**Finding the pressure that gives HfTi3Si2Ge2 (Pm) a chosen lattice parameter c**

The aim is to find the pressure at which HfTi3Si2Ge2 (Pm) has a lattice parameter c of 6.6080 Å, within 0.0050 Å. Method: LDA in SIESTA. Runs are possible only at the following settings: 0, 1.5, 3, 4.5 and 6 GPa.

A run at 1.5 GPa yields 6.5859 Å. The current value is too low. It is known that pressure usually shortens the lattice parameters. This points to 0 GPa, and the run there gives 6.6103 Å. This is within the tolerance of the target, so the search ends. Interpolation puts the exact value of 6.6080 Å at about 0.14 GPa.